# Dependence of the lattice parameter a of In4AsP3 (I2_12_12_1) on the share of In replaced by Al and choice of a working point

The aim of this experiment is to find the share of In replaced by Al at which In4AsP3 (I2_12_12_1) has a lattice parameter a of 5.707 Å, with a tolerance of 0.020 Å. The runs use PBE in the unnamed plane-wave code. Within this protocol, a run can be made at each of 0, 12.5, 62.5, 87.5 and 100 %, and at no setting outside this list.

A first calculation at 87.5 % returns 5.615 Å.

The value lies below the target, and a single point does not tell the direction, so we try 12.5 % next and obtain 5.954 Å.

From the last two results a linear estimate of 67 % follows. The nearest available setting to this is 62.5 %, which gives 5.721 Å.

That is within the tolerance, and no further run is needed.